This page tracks a search: what shear strain between [001] and [010] brings the minimum direct gap of NaLiAl2O4 (C2/m) to 5.574 eV, to within 0.005 eV? The calculations use PBEsol in VASP 6.6.1. We pick the answer from 0, +1.2, +2.4 and +3.6 %, because those are the only settings we can run.

We start at 0 % and get 5.586 eV.
We begin at the edge of the range and get a value that is too high. This leaves one direction open, so we continue with +2.4 % and obtain 5.530 eV.
We take +1.2 % next, as the target lies between the values at 0 % and +2.4 %. This run gives 5.563 eV.
Our runs at 0 % and +1.2 % enclose 5.574 eV, but both miss it by more than the tolerance, and no setting lies between them. We therefore report +1.2 % as the closest, with 5.563 eV. A linear estimate places 5.574 eV at about +0.6 %.